For GeO2 (P3_221), the strain along [1-100] under uniaxial stress is varied until the transverse strain is -0.244 % within 0.040 %. All runs use WC in SIESTA. Runs are possible only at the following settings: -1.5, -0.75, +0.75 and +1.5 %.

The search starts at -0.75 %, with a result of 0.192 %. The current value is too high. It is known that a crystal that is stretched in one direction usually shrinks across it. The next setting is therefore +1.5 %, giving -0.454 %. A straight line through the last two runs reaches the target at about +0.77 %. The nearest available setting, +0.75 %, gives -0.239 %. This is within the tolerance. The search is complete after three runs.